Tuning the effective hole mass of AlGa3O6 (R3) by biaxial strain in the (0001) plane

Calculations with PBE in VASP determine the biaxial strain in the (0001) plane at which the effective hole mass of AlGa3O6 (R3) comes to 1.48 mₑ, within 0.02 mₑ. Runs are available only at -1, 0, +1 and +2 %.

At +2 %, the first result is 1.74 mₑ. The starting setting lay at the limit of the range, and its value exceeded the target. All remaining candidates lay on one side of it. +1 % was tried next and gave 1.62 mₑ. A linear estimate points to roughly -0.2 %, so the next run is at the nearest setting, 0 %. It gives 1.49 mₑ. The value is close enough to the target, so no further run is needed. The search took three runs.